We want the biaxial strain in the (001) plane at which MgCd2HgSe4 (I-42m) has a volume per atom of 27.90 Å³. A deviation of up to 0.04 Å³ is acceptable. The calculations use r2SCAN in the unnamed plane-wave code. Runs are available only at -2.4, -1.2, 0, +1.2 and +2.4 %.

The search starts at 0 %, which gives 28.33 Å³. At this point the value is too high. A known fact helps here: stretching a crystal usually gives it more volume. It points the search toward −1.2 %. The value for −1.2 % is 28.12 Å³. A straight line through the last two runs reaches the target at about −2.5 %. The nearest available setting is −2.4 %. It gives 27.89 Å³. This meets the target within the tolerance. The search took three runs.